At which biaxial strain in its plane does MoSeS (single layer) attain a maximum zone-centre phonon frequency without LO shift of 414.5 cm⁻¹ (tolerance 1.0 cm⁻¹)? This is addressed with PBEsol calculations performed in VASP 6.6.1. Calculations are available only at the following settings: -3, -1.5, 0, +1.5 and +3 %.

An initial run at 0 % gives 427.5 cm⁻¹. Since the value is too high and its dependence on the setting is unknown, a second point at −1.5 % is calculated: 433.0 cm⁻¹. A linear fit to the two most recent results places the target near +3.5 %. At +3 %, the nearest setting available, the result is 414.2 cm⁻¹. This agrees with the target within the tolerance. The search ends after three runs.